Calculations with PBEsol in VASP are used to find the biaxial strain in the (001) plane at which the mean nearest-neighbour distance of MgSiN2 (I-42d) comes to 1.8265 Å, allowing a deviation of 0.0007 Å. It should be understood that results can be obtained solely at -3.6, -2.4, -1.2 and 0 %.

The initial run is made at 0 %. It gives 1.8397 Å.

The next run uses -1.2 % and gives 1.8353 Å. This setting was chosen because the value so far was too high, and stretching a crystal usually moves its atoms apart.

Drawing a straight line through the two most recent results, one expects the target at roughly -3.6 %. At -3.6 %, the nearest setting to this, the value is 1.8261 Å.

The result is thus close enough to the target, and the search is complete after three runs.